**Searching crystals of four elements for a given effective hole mass**

This section searches 15 crystals of four elements for an effective hole mass of 0.408 mₑ, with a tolerance of 0.040 mₑ. We compute the effective hole mass of one candidate after another with PBE in VASP.

The starting point is the band gap of each candidate, which earlier calculations supply as follows.

| candidate | structure | band gap (eV) |
|---|---|---|
| Si2GeSnO8 | Imm2 | 2.22 |
| KLaTi2O6 | Amm2 | 2.10 |
| GePb4Te2Se3 | Cm | 0.48 |
| Sc2Sb2Te3Se3 | Pm | 0.37 |
| Mg3Cd4Te6Se | R3m | 0.72 |
| ScAl3Ga4S12 | R3 | 1.27 |
| LaSc2AlN4 | P2/m | 0.37 |
| ScZn3GaO6 | R3m | 1.15 |
| VBi2SbO8 | I-4 | 2.34 |
| Na2TaNbSe6 | R3 | 0.65 |
| Sc2Al3BiO9 | Cmmm | 1.86 |
| Al3In2As4P | Cm | 0.83 |
| Cs3BiSbCl9 | P3m1 | 2.84 |
| CaHgSnSe3 | P-6 | 0.39 |
| Lu3CuTe2S3 | P-62m | 1.54 |

Earlier calculations on crystals of four elements reveal a trend: the crystals with a larger band gap mostly show a larger effective hole mass as well. The search follows this trend. The first candidate is GePb4Te2Se3, and its effective hole mass comes out as 0.209 mₑ. Too low a value calls for a larger band gap. With 0.83 eV, Al3In2As4P fits, and its calculation yields 0.405 mₑ. The result meets the target of 0.408 mₑ, so this crystal is the one sought.